Density of TiAlIrRu (P4mm) as a function of strain along [110] under uniaxial stress

We want to know the strain along [110] under uniaxial stress at which TiAlIrRu (P4mm) has a density of 10.936 g/cm³, to within 0.008 g/cm³. The runs below were done with r2SCAN in GPAW. Keep in mind that runs exist for -1, 0, +1 and +2 % only.

The search begins with a run at +1 %. The result is 10.829 g/cm³. At this point the result is too low. It is known that stretching a crystal usually lowers its density. The search therefore continues with -1 %, and the value becomes 10.937 g/cm³. With this result the target of 10.936 g/cm³ is met, and the search ends. For an exact value of 10.936 g/cm³, interpolation between the runs gives about -0.98 %.